A minimum direct gap of 2.289 eV, to within 0.080 eV, is sought among 13 crystals of space group Pmm2. One candidate at a time is calculated with revPBE in GPAW. Structural relaxation was carried out in advance with PBEsol. The mean atomic mass of each candidate is already known and is listed below.

| candidate | mean atomic mass (u) |
|---|---|
| AlGaSbAs | 73.35 |
| Cd4TeSe2S | 95.91 |
| AlGaSbP | 62.36 |
| NbSn2BiO6 | 63.53 |
| Zn2Cd4Te5Se | 108.11 |
| AlGa5As3P3 | 57.77 |
| LiHf2InO6 | 57.47 |
| Ca2ZrSnO6 | 38.61 |
| Li2HfPbSe4 | 89.43 |
| WSnO5 | 54.65 |
| ZrHf2TiO8 | 52.01 |
| TiPbSO2 | 63.83 |
| Mg2Cd4Te5Se | 101.27 |

The choice is guided by earlier results for crystals of space group Pmm2, in which the minimum direct gap is mostly smaller where the mean atomic mass is higher.

The first candidate is WSnO5, and its minimum direct gap comes out as 0.762 eV.

As the value lies below the target, Ca2ZrSnO6 is selected, having a lower mean atomic mass of 38.61 u. It gives 3.046 eV.

A straight line through the last two results puts the target at a mean atomic mass of about 43.93 u. Of the candidates left, ZrHf2TiO8 comes nearest, at 52.01 u. It gives 2.394 eV.

On the basis of the results obtained and the rule by which the search was guided, the wanted crystal is expected to have a mean atomic mass between 52.01 u and 54.65 u. No untried candidate falls within this range, and the search is therefore closed without a match. The closest result, 2.394 eV, was obtained for ZrHf2TiO8.